## Search over pressure for a chosen volume per atom of MoTe2O9 (P-3m1)

For MoTe2O9 (P-3m1), the pressure is varied until the volume per atom reaches 13.15 Å³ within 0.03 Å³. All runs use PBEsol in VASP. The workflow accepts 0, 3, 6 and 9 GPa as settings and no others.

A first calculation at 0 GPa gives 13.53 Å³.

3 GPa is chosen next because the value is too high and pressure lowers the volume per atom. The calculation returns 13.33 Å³.

From the last two runs, a linear estimate places the target at about 5.7 GPa. At 6 GPa, the nearest setting available, the result is 13.15 Å³.

The result matches the target 13.15 Å³ within the tolerance, so no further runs are needed.

All runs from the steps above are collected in the following table in chronological order.

| pressure (GPa) | volume per atom (Å³) |
|---|---|
| 0 | 13.53 |
| 3 | 13.33 |
| 6 | 13.15 |